You wanted to know what share of In replaced by Al brings the Poisson's ratio of In6As5P (Pm) to 0.263, give or take 0.002. I ran PET-MAD-S 1.6 calculations in UPET to find out. The calculations can only be run at 16.7, 66.7, 83.3 and 100 %.

At 16.7 %, the starting point, the result was 0.298. The first run used a setting at one end of the range, and its result was too high. That leaves only the settings on one side, so I tried 66.7 % next, which gave 0.273. A straight line through the last two runs reaches the target at about 87 %. The nearest available setting is 83.3 %, which gave 0.264. That falls within the tolerance, so no further runs were needed.